Among 12 films with (001) faces, one is sought whose ionisation energy is 7.8 eV, within 0.1 eV. Each candidate is calculated in turn, using HSE06 in VASP 6.6.1. Before these calculations, the structures were relaxed with LDA.

For each candidate, the band gap is already known from earlier calculations. The following table gives these values.

```
candidate      crystal structure                     film  band gap (eV)
MgO(001)                       –    8 Å, O at the surface            5.0
Sn2Pb3S5(001)                  –  15 Å, Sn at the surface            0.9
RbF(001)                       –  11 Å, Rb at the surface            6.4
CdS(001)               rock salt                   16.2 Å            1.2
Cd2Pb3S5(001)                  –  15 Å, Cd at the surface            0.2
TiO2(001)               P4_2/mnm                    5.8 Å            4.3
Ba2SnO4(001)                   –  13 Å, Ba at the surface            3.7
Sc2AlN3(001)                Cmcm                    8.7 Å            1.8
BaSnPbO4(001)                  –  13 Å, Pb at the surface            3.5
AgTcO4(001)               I4_1/a                   11.1 Å            2.2
RbKF2(001)                     –   11 Å, K at the surface            6.8
SiO2(001)               P4_12_12                    8.6 Å            5.4
```

Earlier results for films with (001) faces show that those with a larger band gap mostly have a higher ionisation energy. This guides the choice.

The search begins with CdS(001), which gives 5.6 eV.

This is too low. So the next candidate should have a larger band gap. It is TiO2(001), with a band gap of 4.3 eV. It gives 7.8 eV.

This crystal is the one sought. The search took two runs.